Goal: a minimum direct gap of 10.261 eV, within 0.300 eV, among 10 crystals of three elements. Method: GLLB-SC in GPAW, applied to one candidate after another. The crystal structures were relaxed beforehand with PBEsol. The table gives the known mean atomic mass of each candidate:

\begin{tabular}{lr}
\hline
candidate & mean atomic mass (u) \\
\hline
SiCO4 (P6\_3) & 17.35 \\
Tl3AsS3 (R3m) & 112.03 \\
Li2ZrN2 (P-3m1) & 26.62 \\
Cs2PtCl6 (Fm-3m) & 74.84 \\
Al3InN4 (Pm) & 31.47 \\
MgHgS2 (P3m1) & 72.25 \\
Mg2P2O7 (C2/m) & 20.23 \\
ZnCdSe2 (P-4m2) & 83.93 \\
InAlSb2 (P3m1) & 96.33 \\
VPO5 (C2/m) & 23.13 \\
\hline
\end{tabular}

Among crystals of three elements, a higher mean atomic mass mostly goes with a smaller minimum direct gap. Earlier results show this. It guides which candidate to try next.

1. We start with Mg2P2O7. The result is 9.598 eV.
2. Too low. The next choice is SiCO4, whose mean atomic mass is lower, at 17.35 u. Its result is 10.383 eV.

That crystal meets the target of 10.261 eV. The search ends after two runs.